## Setting the mean nearest-neighbour distance of ZrHfVN3 (P3m1) by varying the shear strain between [11-20] and [0001]

At what shear strain between [11-20] and [0001] does the mean nearest-neighbour distance of ZrHfVN3 (P3m1) reach 2.16 Å, to within 0.01 Å? We answer this with PET-MAD-S 1.6 calculations in UPET. Since calculations could be done at 0, +2.25, +4.5 and +6.75 % only, the question must be answered among these values.

The search opens with a run at 0 %, which gives 2.18 Å.
Too high at the outermost setting: the remaining candidates all lie on one side. Moving to +4.5 %, we obtain 2.14 Å.
A linear estimate based on the last two results gives about +2.2 %. The closest setting available is +2.25 %, and there the result is 2.16 Å.
That is close enough to 2.16 Å, and the search stops after three runs.

The complete sequence of runs is set out in the following table.

```
strain (%)	mean nearest-neighbour distance (Å)
0	2.18
4.5	2.14
2.25	2.16
```